## Finding a crystal with a chosen effective electron mass among crystals that contain germanium

This search goes through 15 crystals that contain germanium to find one with an effective electron mass of 0.32 mₑ within 0.04 mₑ. The calculations use PBEsol in VASP, one crystal at a time.

For each candidate, the band gap is already known from previous calculations. The values are:

| candidate | structure | band gap (eV) |
|---|---|---|
| ZrSi3GeSnN8 | R3m | 1.0 |
| MgGeO3 | R-3 | 3.9 |
| ZrGe2O6 | Immm | 0.8 |
| SiGeSn2O8 | P-4m2 | 2.5 |
| Zr4PdPt3Ge4 | P-43m | 1.0 |
| Si4Ge3SnC8 | R3m | 1.2 |
| Ag2GeS3 | Cmc2_1 | 0.4 |
| YGe3H3O6 | R3m | 2.0 |
| TiGeO4 | P2_1/c | 1.5 |
| CsGeF3 | R3c | 4.1 |
| Zr3GeO8 | Pmm2 | 2.1 |
| GePbN2O | Cm | 0.4 |
| Rb3Ge3I6BrCl2 | Cm | 0.5 |
| GeO2 | Pbcn | 1.9 |
| Y2Ge2O7 | C2/m | 4.0 |

Since earlier results for crystals that contain germanium show that a larger band gap mostly goes with a larger effective electron mass, the band gap serves as a guide in this search. Starting with GePbN2O, we obtain an effective electron mass of 0.23 mₑ. To bring the value up, we go to a larger band gap. The candidate ZrGe2O6, at 0.8 eV, gives 0.24 mₑ. Following a straight line through the last two results, the target should lie near a band gap of 4.0 eV. The closest remaining candidate, Y2Ge2O7 at 4.0 eV, gives 0.45 mₑ. From a linear estimate through the last two results, the target lies near a band gap of 2.0 eV. The closest remaining candidate is YGe3H3O6, at 2.0 eV, which gives 0.78 mₑ. Against expectation, the result for YGe3H3O6 is further off. The band gap is only a rough guide, and the search proceeds. To bring the value down, we go to a smaller band gap. The candidate ZrSi3GeSnN8, at 1.0 eV, gives 0.23 mₑ. A straight line through the last two results places the target at a band gap of about 1.2 eV. The closest remaining candidate is Si4Ge3SnC8 (1.2 eV), which gives 0.33 mₑ. The search is complete after six runs, with this crystal as the result.